# Locating a given longitudinal speed of sound among crystals that contain indium

The aim was to find which of 11 crystals that contain indium had a longitudinal speed of sound of 4.038 km/s, within 0.070 km/s. The longitudinal speed of sound was calculated with PBE+D3 in CP2K for one candidate at a time. Values of the mean atomic mass, already known for every candidate, are given in the table below.

<table>
<tr><th>candidate</th><th>structure</th><th>mean atomic mass (u)</th></tr>
<tr><td>InTe</td><td>NiAs type</td><td>121.2</td></tr>
<tr><td>AlIn3SbAs3</td><td>P3m1</td><td>89.7</td></tr>
<tr><td>AlIn2AsP2</td><td>P3m1</td><td>65.6</td></tr>
<tr><td>ZnIn2S4</td><td>I-4</td><td>60.5</td></tr>
<tr><td>AlGaIn2S6</td><td>R3</td><td>51.9</td></tr>
<tr><td>LaIn3</td><td>Cu3Au type</td><td>120.8</td></tr>
<tr><td>AlInBiAs</td><td>Pmm2</td><td>106.4</td></tr>
<tr><td>AlInCu2Te4</td><td>I-4</td><td>97.4</td></tr>
<tr><td>InP</td><td>zinc blende</td><td>72.9</td></tr>
<tr><td>Ga3In2As4P</td><td>R3m</td><td>76.9</td></tr>
<tr><td>InN</td><td>zinc blende</td><td>64.4</td></tr>
</table>

The choice of candidates was guided by earlier results for crystals that contain indium, in which the longitudinal speed of sound was mostly lower where the mean atomic mass was higher.

The search began with Ga3In2As4P, which gave a longitudinal speed of sound of 4.545 km/s.

As the value exceeded the target, the next candidate was AlInCu2Te4, whose mean atomic mass was higher at 97.4 u. The result was 3.799 km/s.

A straight line through the last two results put the target at a mean atomic mass of about 90.8 u. Of the candidates left, AlIn3SbAs3 came nearest, at 89.7 u, and it gave 4.040 km/s.

With this result the search was complete, as the crystal met the target.